### A search over biaxial strain in the (10-10) plane for a chosen mean nearest-neighbour distance of MgZn2O3 (P3m1)

Calculations with LDA in SIESTA were used to determine at which biaxial strain in the (10-10) plane the mean nearest-neighbour distance of MgZn2O3 (P3m1) came to 1.968 Å, within 0.002 Å. Only the settings -3, -1.5, 0, +1.5 and +3 % were available for the runs.

At 0 %, the first run gave 1.955 Å. Because stretching a crystal usually moves its atoms apart, and the value obtained so far was too low, the appropriate next setting was +1.5 %. It gave 1.962 Å.

Drawing a straight line through the last two results placed the target near +2.8 %. The closest setting available was +3 %, and it gave 1.969 Å. This was within the tolerance, and the search ended there.